We want the pressure at which H4C5 (P2_1/c) has a volume per atom of 8.33 Å³. A tolerance of 0.04 Å³ is allowed. The runs use rVV10 in VASP 6.6.1. The setting is limited to a fixed set. It can take 0, 0.5, 1 and 1.5 GPa, and nothing in between.

First run: 0 GPa. Result: 9.06 Å³. The current result is too high. We know that pressure lowers the volume per atom. So we move to 0.5 GPa. The result there is 8.76 Å³. The last two runs define a straight line. It meets the target at roughly 1.22 GPa. At 1 GPa, the nearest setting, we get 8.54 Å³. From the last two runs, a linear estimate gives about 1.48 GPa. The closest setting we can use is 1.5 GPa. This gives 8.35 Å³. The result lies within the tolerance, so the search is over.